The biaxial strain in the (100) plane at which the strain normal to the plane of Ba2HfTiO6 (P4/mmm) attains 0.58 %, within 0.10 %, was located by means of MACE-MPA-0 calculations in MACE. Runs are available at -1.6, -0.8, +0.8 and +1.6 % and at no other settings.

At +1.6 %, the initial run gave a value of -1.02 %. The value obtained so far was too low. Since a crystal that is stretched in a plane usually gets thinner across it, the next run used -0.8 %, which gave 0.55 %. With this value inside the tolerance, the search was concluded.